Among 12 crystals of four elements, I looked for one with a band gap of 3.920 eV within 0.200 eV, calculating the band gap with HSE06 in VASP for one candidate at a time. The crystal structures were relaxed beforehand with r2SCAN.

The table below gives the known mean atomic mass of every candidate.

```
candidate           mean atomic mass (u)
Sr2ZrTiO6 (Pmm2)                      41
GeSb2Te2Se2 (R-3m)                   104
AlCu2AgTe4 (I-42m)                    97
Ca2ScTaO6 (P4/mmm)                    40
V2GaBiO8 (P-1)                        42
AlInSbAs (P3m1)                       85
CdCu2SnSe4 (Aem2)                     84
MgAg2SnSe4 (I-4)                      84
LuYSi2O7 (C2/m)                       39
TaSi3Ge3C (P3m1)                      62
Y3AgAs2Te2 (P-4m2)                    97
Zn2CdHg3Te6 (Cm)                     134
```

For crystals of four elements, previous results indicate that the band gap is mostly smaller when the mean atomic mass is higher. This guided my selection.

The first candidate was V2GaBiO8, for which I obtained a band gap of 3.079 eV. Since the result is below the target, the next candidate was LuYSi2O7, with a lower mean atomic mass of 39 u. This gave 6.559 eV. That is too high. Moving to a higher mean atomic mass, I calculated Sr2ZrTiO6, whose mean atomic mass is 41 u, and found 3.973 eV. This agrees with 3.920 eV within the tolerance, so no further candidates needed to be examined.